### Crystals of space group P-3m1 that contain antimony screened for a target basal-plane Drude plasma energy

This search covers 10 crystals of space group P-3m1 that contain antimony. The goal is a basal-plane Drude plasma energy of 4.964 eV, within 0.100 eV. Candidates are calculated one at a time with PBEsol in the unnamed plane-wave code. We start from known values. The table shows the volume per atom of each candidate, taken from earlier calculations.

| candidate | volume per atom (Å³) |
|---|---|
| LaAl2Sb2 | 26.12 |
| Lu3Sb2S | 24.06 |
| Y3Sb2S | 25.72 |
| La3Sb2S | 30.38 |
| SrCu2Sb2 | 23.84 |
| CuAgSb2 | 20.93 |
| Sc3Sb2S | 21.76 |
| Ag2AuSb | 19.21 |
| Zn2CdSb2 | 23.33 |
| CaCu2Sb2 | 22.20 |

Among crystals of space group P-3m1 that contain antimony, a larger volume per atom mostly goes with a lower basal-plane Drude plasma energy. This is known from earlier results. It guides the choice of candidates.

First comes La3Sb2S. The calculated basal-plane Drude plasma energy is 3.056 eV. We are below the target. Next is Y3Sb2S, with a smaller volume per atom of 25.72 Å³. Its result is 3.698 eV. Too low. We move to a smaller volume per atom and choose Zn2CdSb2 (23.33 Å³). The result is 4.994 eV. The result is close enough to the target. This crystal is the answer.